Searching crystals that contain titanium for a given formation energy

Which of 13 crystals that contain titanium has a formation energy of -1.6688 eV/atom, within 0.1000 eV/atom? Candidates are calculated one by one with r2SCAN in VASP.

The mean nearest-neighbour distance of every candidate is known from earlier calculations and listed below.

```
candidate   structure  mean nearest-neighbour distance (Å)
TiNb        CsCl type                                 2.83
Ti2AlCu          P3m1                                 2.67
HfTi5N6          C2/m                                 2.10
HfTiNbN3        P-3m1                                 2.18
HfTiPb2O6        I4mm                                 2.06
BaTiO3       P6_3/mmc                                 2.15
TiRuO3            R-3                                 1.99
TiNbO4           Pmma                                 1.89
TiTaSi           Ima2                                 2.58
Y4HfTi3O14       R-3m                                 2.03
ZrTi3Ge2         I4mm                                 2.70
TiWN           P4/nmm                                 2.16
TiRuO4        P-42_1m                                 1.93
```

Among crystals that contain titanium, those with a larger mean nearest-neighbour distance mostly have a higher formation energy, according to earlier results. The choice follows that. A first run on BaTiO3 returns a formation energy of -3.2841 eV/atom. Too low. A crystal with a larger mean nearest-neighbour distance comes next: TiTaSi, at 2.58 Å. It gives -0.6852 eV/atom. To bring the value down, the next candidate has a smaller mean nearest-neighbour distance: HfTiNbN3 (2.18 Å). It returns -1.7111 eV/atom. The search ends here, after three runs. This crystal is the one sought.